### Tuning the volume per atom of AlGaAg2Se4 (I-4) by varying the biaxial strain in the (001) plane

The question is at which biaxial strain in the (001) plane the volume per atom of AlGaAg2Se4 (I-4) reaches 24.48 Å³, within 0.02 Å³. I answered it with r2SCAN calculations in VASP 6.6.1. Runs are restricted to the following settings: -1.6, -0.8, 0, +0.8 and +1.6 %.

The first run is at +1.6 % and gives 24.88 Å³. So far the value is too high. The next setting follows from the fact that stretching a crystal usually gives it more volume, which points to 0 %. Its result is 24.71 Å³.

A linear estimate from the last two points puts the target near -2.16 %. The closest setting that can be run is -1.6 %, and it gives 24.48 Å³. With this result inside the tolerance, the search is complete after three runs.